### Search over share of Sr replaced by Ca for a given maximum zone-centre vibration frequency in SrSe (rock salt)

At which share of Sr replaced by Ca does the maximum zone-centre vibration frequency of SrSe (rock salt) reach 161.51 cm⁻¹, within 2.00 cm⁻¹? This is answered with PBEsol calculations in Quantum ESPRESSO. The accessible settings are limited to 0, 25, 75 and 100 %, and no intermediate values can be run.

At 75 %, the first run gives 187.58 cm⁻¹. Too high so far. With only one run the direction is unknown, so 25 % is tried next and gives 160.93 cm⁻¹. Here the result falls within the tolerance, which concludes the search.